At which strain along [100] under uniaxial stress does the band gap of RbLiTa2O6 (Pmm2) reach 4.04 eV, within 0.01 eV? Calculations with HSE06@PBE in GPAW 26.7.0 should answer this. All structures had been relaxed with PBEsol before these calculations. The choice is limited to -1, 0, +1 and +2 %. Settings in between can't be run.

A first run at 0 % comes out at 4.00 eV.

That is too low. One run alone does not tell which way to go, so the next is at -1 %. It gives 4.04 eV. That is within the tolerance, so the search stops here.